We look for the strain along [100] under uniaxial stress that brings the mean nearest-neighbour distance of FeCo3Ni3Ge (P4mm) to 2.4651 Å, within 0.0010 Å, calculating each setting with PET-OMat-S in UPET. We can only run the calculations at -3.6, -2.4, -1.2 and 0 %.

The search opens with a run at 0 %, which gives 2.4799 Å.

Our value is too high, and stretching a crystal usually moves its atoms apart. The search therefore moves to −2.4 %, where we get 2.4655 Å. This is within the tolerance, so the search ends here.